## Crystals that contain strontium screened for a target bulk modulus

The aim is to identify, among 10 crystals that contain strontium, one whose bulk modulus equals 71 GPa within 4 GPa. Each candidate is calculated separately in SevenNet using SevenNet-l3i5. The formation energy of each candidate is known from earlier calculations and is listed below.

```
candidate	structure	formation energy (eV/atom)
Ba2SrO3	P-3m1	-2.56
SrZrHfPbO6	Pm	-2.89
Sr2ZrHfO6	P4mm	-3.28
BaSrTiSnO6	I-4	-2.65
BaSrNb2O6	Fm-3m	-2.76
Sr2PtSO6	C2/m	-1.60
SrAl2PbO6	P4/mmm	-2.21
BaSrPb2O6	P4/mmm	-1.65
Sr2HfTiO6	Amm2	-3.25
SrCoNiAs2	I-4m2	-0.64
```

Among crystals that contain strontium, earlier results indicate that a higher formation energy mostly goes with a lower bulk modulus. The choice of candidates follows this trend.

1. The initial calculation, for BaSrTiSnO6, returns 151 GPa.
2. Too high, so SrCoNiAs2 is tried next, with a higher formation energy of −0.64 eV/atom. Its result is 55 GPa.
3. This lies below the target. With its lower formation energy of −1.60 eV/atom, Sr2PtSO6 is calculated next and gives 73 GPa.

With this result inside the tolerance, the crystal sought has been found after three runs.